Using VASP 6.6.1 and PBEsol, we look for the pressure at which the calculated change in volume per atom of NaBr (rock salt) equals -2.03 %, allowing a deviation of 0.30 %. For this task, the runs have been set up at 0.5, 1, 1.5 and 2 GPa and at no other settings.

The first calculation, at 2 GPa, yields -7.32 %. Run one took an extreme setting and fell short. Settings on one side are all that is left. Trying 1.5 GPa gives -5.73 %. The linear estimate based on the last two runs is about 0.34 GPa. Since 0.5 GPa is the nearest setting we have, we run there and find -2.16 %. Since the value now falls within the tolerance, no further runs are needed, and the search finishes after three runs.

For reference, all of these runs are collected in the following table in the order they were made.

| pressure (GPa) | change in volume (%) |
|---|---|
| 2 | -7.32 |
| 1.5 | -5.73 |
| 0.5 | -2.16 |